### Searching among crystals that contain carbon for a chosen minimum direct gap

Which of 8 crystals that contain carbon has a minimum direct gap of 2.377 eV, within 0.050 eV? To answer this, the minimum direct gap of one candidate after another is calculated with optB88-vdW in CP2K 2026.2. The calculations start from structures that had previously been relaxed with HSE06+D3. The table below gives the known mean atomic mass of every candidate.

| candidate | structure | mean atomic mass (u) |
|---|---|---|
| H4CN2O | Pnma | 7.51 |
| FeC5O5 | C2/c | 17.81 |
| TeH4CN2 | Pnma | 21.46 |
| H4CSN2 | Pmc2_1 | 9.51 |
| RuC3Br2O3 | C2/m | 38.32 |
| H2SeC4N | P2_1/c | 17.88 |
| H4SeCN2 | Pmc2_1 | 15.38 |
| PH2SeC8F3 | P-1 | 17.67 |

In earlier results for crystals that contain carbon, candidates with a higher mean atomic mass have mostly had a smaller minimum direct gap. This is used here to narrow the choice.

The search starts with TeH4CN2. Its calculated minimum direct gap is 2.778 eV.

As the result exceeds the target, we turn to a crystal with a higher mean atomic mass, namely RuC3Br2O3 (38.32 u), which yields 2.361 eV.

This is the crystal the search was looking for, so no further candidates need to be checked.